The aim is to find which of 9 crystals that contain indium has a band gap of 1.62 eV, within 0.09 eV. The band gap is calculated with B3LYP in VASP 6.6.1, one candidate at a time. All crystals were first relaxed with r2SCAN, and the calculations were then performed on the relaxed structures.

The table below gives the known mean atomic mass of every candidate.

| candidate | structure | mean atomic mass (u) |
|---|---|---|
| InP | wurtzite | 72.9 |
| In2BN3 | P3m1 | 47.1 |
| ZnInSbTe | R3m | 107.4 |
| InGe3H3O6 | R3m | 33.2 |
| Sc3Al3In2N8 | Cm | 34.8 |
| Ga7InSb8 | F-43m | 98.6 |
| AlGa2In2AsP4 | Cm | 59.5 |
| Al2Ga3InN6 | P-4m2 | 38.5 |
| In4Cu4SeS7 | Imm2 | 63.6 |

The search is guided by a trend seen in earlier results for crystals that contain indium, where a higher mean atomic mass mostly comes with a smaller band gap.

The first calculation, for Al2Ga3InN6, yields a band gap of 3.12 eV. To bring the value down toward the target, we move to a higher mean atomic mass with InP, whose mean atomic mass is 72.9 u. Its result is 1.67 eV. Its result matches the target of 1.62 eV within the tolerance, so the search stops after two runs with this crystal.